For AlGaCO (P3m1), the strain along [0001] under uniaxial stress is varied until the volume per atom reaches 12.15 Å³ within 0.01 Å³. All runs use PBE+D3(BJ) in GPAW 26.7.0. Runs are available only at the following settings: 0, +1.2, +2.4 and +3.6 %.

The first run, at 0 %, gives 11.99 Å³. The current value is too low. Since stretching a crystal usually gives it more volume, the next run uses +2.4 %, which gives 12.15 Å³. That lies within the tolerance, which ends the search.